Screening crystals that contain aluminium for a target bulk modulus

The question is which of 12 crystals that contain aluminium reaches a bulk modulus of 56 GPa, within 6 GPa. Each candidate is calculated in turn, with PET-OMat-S in UPET. The candidates and their volume per atom, as known from earlier calculations, are as follows.

```
candidate,structure,volume per atom (Å³)
AlRh,P3m1,14.45
Al4NiPdO8,F-43m,10.26
Al4Sb3As,R3m,28.51
LaScAl2N4,R-3m,11.41
Cs3NbAl2Ge3,P-62m,35.12
AlRu2BiO6,R3,11.62
Al5Ga3As5N3,Cm,19.00
TiAl5WMo,P4/mmm,15.61
Al2TeSe2,P1,28.56
Zr4Al2CN,P-31m,17.00
Al3As2P,Cc,22.60
AlCuAg,I4mm,14.70
```

For crystals that contain aluminium, earlier results link volume per atom and bulk modulus. A larger volume per atom mostly comes with a lower bulk modulus. The choice below follows this. Start with Al3As2P. The run gives 72 GPa. This is too high. The next choice is Al4Sb3As, whose volume per atom is larger, at 28.51 Å³. It gives 52 GPa. It meets the target of 56 GPa within the tolerance. The search stops after two runs.